The volume per atom of ScAlN2 (P3m1) depends on the pressure. We look for the pressure that gives 12.267 Å³, within 0.040 Å³. For this we run PET-OMat-S calculations in UPET. Settings in between cannot be run. The allowed settings are 0, 3, 6 and 9 GPa.

The first setting tried is 0 GPa. It yields 12.594 Å³. Our value is too high. It is known that pressure lowers the volume per atom. This points to 3 GPa as the next setting. With 3 GPa, the value is 12.359 Å³. The result moved toward the target and stopped short. The next setting is 6 GPa, further on. It yields 12.140 Å³. No setting meets the tolerance. The neighbouring settings 3 GPa and 6 GPa bracket the target of 12.267 Å³. The closest result comes from 3 GPa and is 12.359 Å³. A straight line between the two results gives about 4.3 GPa for the target.